## Picking a crystal by volume per atom from among crystals with the rock-salt structure

Among 10 crystals with the rock-salt structure, we are looking for one with a volume per atom of 28.3 Å³, within 0.3 Å³. We compute the volume per atom for one crystal after another, using PBEsol in the unnamed code. We don't have to calculate the mean atomic mass. It is already known for all candidates:

| candidate | mean atomic mass (u) |
|---|---|
| LaAs | 107 |
| CuO | 40 |
| AlNi | 43 |
| NbC | 52 |
| PbO | 112 |
| MgO | 20 |
| HCl | 18 |
| TaC | 96 |
| BeS | 21 |
| SbN | 68 |

To choose the next candidate, we lean on earlier results for crystals with the rock-salt structure, which show that those with a higher mean atomic mass mostly have a larger volume per atom.

Starting with SbN, the volume per atom is 14.9 Å³.

As the result falls short of the target, LaAs, with a higher mean atomic mass of 107 u, is calculated next and gives 28.5 Å³.

So this crystal is the one we wanted, and we are done.